Using EAM in LAMMPS 22 Jul 2025, we will search for the thickness of a film with (111) faces at which the mean nearest-neighbour distance of Au (fcc) comes to 2.844 Å, allowing a deviation of 0.005 Å. You cannot pick any value you like here. Runs are possible at 4.7, 9.4, 14.1 and 18.8 Å, and at no other settings.

To begin, a run at 9.4 Å yields 2.802 Å. Too low so far. One run is not enough to tell the direction, so the next calculation is at 18.8 Å, giving 2.843 Å. Here the result matches the target of 2.844 Å within the tolerance, and the search ends.